**A search among crystals of space group P1 for a chosen band gap**

Among 8 crystals of space group P1, we look for a band gap of 3.7 eV, within 0.1 eV. Calculations with rSCAN in GPAW test the candidates one after another. The structures were relaxed beforehand with r2SCAN, a different method. Known beforehand is the mean atomic mass of each candidate:

```
candidate      mean atomic mass (u)
RbK3Sn2I12                    109.1
Ga2In4As3P3                    76.4
ZnCu2GeTe2Se2                  84.8
SiGeSnO6                       35.0
Na3AgGe2S6                     42.9
NaAg3Ge2S6                     57.0
AlCuS2                         38.7
Rb3KSn2I12                    114.2
```

Among crystals of space group P1, a higher mean atomic mass mostly goes with a smaller band gap. Earlier results show this. We use it to pick the next candidate.

1. We start with Rb3KSn2I12. The result is 1.0 eV.
2. Too low. We move to a lower mean atomic mass and pick SiGeSnO6 (35.0 u). The result is 3.7 eV.

Close enough. This is the crystal with a result near 3.7 eV, and no more candidates are needed.